Using the unnamed code with PBEsol, we search for the strain along [100] under uniaxial stress at which Ti2CN (P4/mmm) has a density of 5.25 g/cm³, to within 0.01 g/cm³. Runs can be done at -1, 0, +1 and +2 %, but not at any setting in between or beyond.

Our starting point is 0 %, which gives 5.28 g/cm³. Physics helps here: stretching a crystal usually lowers its density. As the current value is too high, we move to +2 %. The result is 5.22 g/cm³.

Drawing a straight line through the last two points puts the target near +1.0 %, so we run at +1 %, the closest setting available, and get 5.25 g/cm³. This lies within the tolerance, and we stop here after three runs.